At what biaxial strain in the (010) plane does the volume per atom of ThOs2B2 (Fddd) come to 15.35 Å³, within 0.01 Å³? I answered this with r2SCAN calculations in the unnamed plane-wave code. The calculations were limited to the settings 0, +0.5, +1 and +1.5 %. Any answer therefore refers to one of these values rather than to a point in between.

Starting at 0 % gives a value of 15.16 Å³. It is known that stretching a crystal usually gives it more volume. As the result up to this point was too low, this pointed towards +0.5 %, which gave 15.25 Å³.

The last two runs, joined by a straight line, point to about +1.06 %. At +1 %, the closest setting to that, the value is 15.35 Å³. This is close enough to 15.35 Å³ to meet the tolerance, and so the search ended.

All the calculations mentioned so far are collected in the table below, in chronological order.

| strain (%) | volume per atom (Å³) |
|---|---|
| 0 | 15.16 |
| 0.5 | 15.25 |
| 1 | 15.35 |